**Adjusting the biaxial strain in the (0001) plane to set the mean nearest-neighbour distance of Si3Sn (R3m)**

Calculations with PBEsol in ABINIT 10.8.3 were made to find at which biaxial strain in the (0001) plane the mean nearest-neighbour distance of Si3Sn (R3m) would come to 2.424 Å, with a tolerance of 0.002 Å. Calculations could be performed at 0, +1.5, +3 and +4.5 %, and at these settings alone.

A first run was made at 0 %. It gave 2.411 Å. The value obtained so far was too low. Since stretching a crystal usually moves its atoms apart, the next run used +3 %, which gave 2.438 Å.

A straight line through the two most recent runs met the target at roughly +1.4 %. Since +1.5 % was the nearest available setting, it was taken next. It gave 2.424 Å. This lay within the tolerance of the target, and the search ended there after three runs.